At which biaxial strain in the (010) plane does the maximum zone-centre phonon frequency without LO shift of TiO2 (Pbcn) reach 806.71 cm⁻¹, within 3.00 cm⁻¹? Calculations with PBE in VASP answer this. Sampling is restricted to -3, -1.5, 0, +1.5 and +3 %, with nothing in between.

With −1.5 % as the starting point, the value is 801.22 cm⁻¹. That is too low, and one run does not show which way to go, so a second run follows at −3 %. It gives 815.46 cm⁻¹. Between −3 % and −1.5 % lies the target, 806.71 cm⁻¹, but neither of these neighbouring settings comes within the tolerance. −1.5 % gives the closest result, 801.22 cm⁻¹. Interpolating linearly between the two results gives an estimate of about −2.1 %.